This entry finds the pressure at which the minimum direct gap of AlBN2 (P-3m1) reaches 4.01 eV, within 0.03 eV. Calculations with PBE0@PBE in GPAW 26.7.0 supply each value. Before these calculations, a relaxation with PBE+D3(BJ) fixed the crystal structures. Runs are possible at 0, 0.5, 1 and 2 GPa only.

The first run, at 0 GPa, gives 4.30 eV. The first result, from a setting at the end of the range, lies above the target. The remaining settings all lie on one side, and the search picks 1 GPa from them. This run returns 4.12 eV. A linear estimate from the last two runs puts the target near 1.61 GPa. The run at 2 GPa, the closest setting available, gives 3.95 eV. The search ends without a match. The results for 1 GPa and 2 GPa, two adjacent settings, enclose 4.01 eV but both miss the tolerance. Of the two, 2 GPa comes closest with 3.95 eV. Interpolating linearly between them gives an estimate of about 1.65 GPa.